The search looks among 10 rhenium-doped crystals for one with a substitution energy of −0.95 eV, within 0.20 eV. Candidates are calculated one by one with PET-OMat-S in UPET 0.3.1.

Earlier calculations provide the distance to the site's neighbours of all candidates. They are listed here.

| candidate | crystal structure | defect | mean distance to neighbours (Å) |
|---|---|---|---|
| SiO2 | P4_2/mnm | Re-doped, cell of 48 atoms | 1.9676 |
| Mn3Al10 | P6_3/mmc | Re-doped, cell of 26 atoms | 2.6618 |
| Nb3W | Pmmm | Re-doped, −0.8% biaxial strain in the (100) plane, cell of 32 atoms | 2.7882 |
| MnAl12 | Im-3 | Re-doped, cell of 52 atoms | 2.7207 |
| MoN | P6_3mc | Re-doped, cell of 32 atoms | 2.1756 |
| Ta | bcc | Re-doped, cell of 32 atoms | 2.8025 |
| SiC | P6_3mc | Re-doped, cell of 32 atoms | 1.9916 |
| FeNi3 | Cu3Au type | Re-doped, cell of 32 atoms | 2.5332 |
| W4MoSi10 | Fmmm | Re-doped, cell of 45 atoms | 2.6264 |
| MoGe2 | I4/mmm | Re-doped, cell of 27 atoms | 2.7282 |

The choice among rhenium-doped crystals is guided by earlier results. Within rhenium-doped crystals, a larger distance to the site's neighbours mostly comes with a lower substitution energy.

The search starts with Re-doped MoGe2, which gives 0.62 eV. Since the value is above the target, Re-doped Ta is chosen for its larger distance to the site's neighbours of 2.8025 Å. Its result is −0.93 eV. This crystal meets the target of −0.95 eV, so the search stops here.